# Germanium-doped crystals: selection by change in volume per atom

Calculations with PBEsol in VASP are made for one candidate after another, to find which of 9 germanium-doped crystals has a change in volume per atom of 2.6 % within 0.1 %. From earlier calculations, the candidates have the following values of distance to the site's neighbours.

| candidate | crystal structure | defect | mean distance to neighbours (Å) |
|---|---|---|---|
| AlBAs2 | P3m1 | Ge-doped, cell of 36 atoms | 2.40 |
| CuSbS2 | Pnma | Ge-doped, cell of 32 atoms | 2.51 |
| Ca2AlCd2As | P-6 | Ge-doped, cell of 36 atoms | 2.93 |
| GaCuS2 | R-3m | Ge-doped, cell of 28 atoms | 2.54 |
| AlGaSbAs | Pmm2 | Ge-doped, cell of 32 atoms | 2.60 |
| MgAgSb | half-Heusler | Ge-doped, cell of 24 atoms | 2.70 |
| Ti2TaNbSi4 | Pmmm | Ge-doped, cell of 32 atoms | 2.82 |
| Ag2CO3 | P2_1/m | Ge-doped, cell of 36 atoms | 1.73 |
| Si3C5 | P-43m | Ge-doped, cell of 64 atoms | 1.92 |

Previous calculations on germanium-doped crystals show a tendency for the change in volume per atom to be smaller when the distance to the site's neighbours is larger, and this informs the selection. For the first candidate, Ge-doped AlGaSbAs, the change in volume per atom is found to be 0.7 %. The result falls short of the target, so the search turns to a smaller distance to the site's neighbours. With Ge-doped Si3C5, whose distance to the site's neighbours is 1.92 Å, the value is 2.5 %. The crystal therefore meets the requirement, and the search stops after two runs.